We determine, with PW91 in VASP, the pressure at which Pd6Si2Ge (P-6) attains a mean nearest-neighbour distance of 2.4938 Å to within 0.0020 Å. The accessible settings are restricted to 0, 3, 6 and 9 GPa.

Starting at 0 GPa gives 2.5052 Å.

With the value too high, the next step follows from physics: pressure usually brings the atoms closer together. Hence 3 GPa, giving 2.4940 Å.

With this result within tolerance, the search for 2.4938 Å ends.